Our question concerns TiSi2O6 (C2): what biaxial strain in the (001) plane brings its band gap to 4.113 eV, give or take 0.006 eV? To find out, we run PBE calculations in CP2K. The set of possible settings is fixed: runs can be made at -3, -2, -1 and 0 %, but not at any other value.

A first run at 0 % gives a value of 4.074 eV. Run one took an extreme setting and fell short. Settings on one side are all that is left. Trying −1 % gives 4.112 eV. Since the value now falls within the tolerance, no further runs are needed, and the search finishes after two runs.